At which biaxial strain in the (100) plane does the volume per atom of SiGeSn (Cm) come to 26.649 Å³, within 0.050 Å³? I answered this with PBE calculations in GPAW. The available settings are -0.8, 0, +0.8 and +1.6 %. No runs are possible between or beyond these values.

I started at 0 %, which gave 26.314 Å³. At this point the result was too low. It is known that stretching a crystal usually gives it more volume, and that told me which side to search on. The next setting was +1.6 %, with a result of 26.970 Å³. A linear estimate from the last two runs points to about +0.82 %. I used +0.8 %, the closest available setting, and it gave 26.640 Å³. The value of 26.640 Å³ at +0.8 % is close enough to 26.649 Å³. In total I needed three runs.